**Search over thickness of a film with (001) faces for a wanted mean nearest-neighbour distance of YSb (rock salt)**

The mean nearest-neighbour distance of YSb (rock salt) is to reach 3.0725 Å within 0.0009 Å. The thickness of a film with (001) faces needed is found by calculations with PET-OMat-S in UPET 0.3.1. Runs are possible only at 9.2, 12.2, 15.3 and 18.3 Å.

At 12.2 Å: 3.0648 Å. The value is too low, and the direction is not yet known. A second run at 15.3 Å gives 3.0652 Å. Moving further the same way, to 18.3 Å, gives 3.0729 Å. That matches 3.0725 Å within tolerance, and the search stops here, after three runs.

Below are all runs, in the order they were made.

| thickness (Å) | mean nearest-neighbour distance (Å) |
|---|---|
| 12.2 | 3.0648 |
| 15.3 | 3.0652 |
| 18.3 | 3.0729 |